### Which of the crystals of space group P3m1 has the wanted maximum zone-centre phonon frequency without LO shift

The task is to find, among 12 crystals of space group P3m1, one with a maximum zone-centre phonon frequency without LO shift of 174.8 cm⁻¹, give or take 20.0 cm⁻¹. Each candidate is calculated in turn with LDA in VASP 6.6.1.

Earlier calculations already give the volume per atom of each candidate. The table below lists them.

| candidate | volume per atom (Å³) |
|---|---|
| MgZn2Se3 | 22.89 |
| Ga3SbAsP | 23.11 |
| Cd2TeSe | 30.17 |
| Al6As5P | 22.08 |
| Zn2TeSe | 24.37 |
| Zn2TeS | 22.75 |
| MgZn2O3 | 11.45 |
| MgZn2S3 | 19.71 |
| LaScO3 | 13.16 |
| YScAlN3 | 11.00 |
| Cd3TeS2 | 26.86 |
| Al2CS | 15.06 |

Earlier results for crystals of space group P3m1 show a pattern. Those with a larger volume per atom mostly have a lower maximum zone-centre phonon frequency without LO shift. That helps steer the search. The first candidate is MgZn2Se3. Its maximum zone-centre phonon frequency without LO shift comes out at 318.1 cm⁻¹. The result is too high. The next pick is Cd3TeS2, with a larger volume per atom of 26.86 Å³. It returns 297.4 cm⁻¹. That is too high, so the next candidate should have a larger volume per atom. The choice is Cd2TeSe, whose volume per atom is 30.17 Å³. It gives 183.5 cm⁻¹. That result is close enough to the target of 174.8 cm⁻¹. The search ends with this crystal.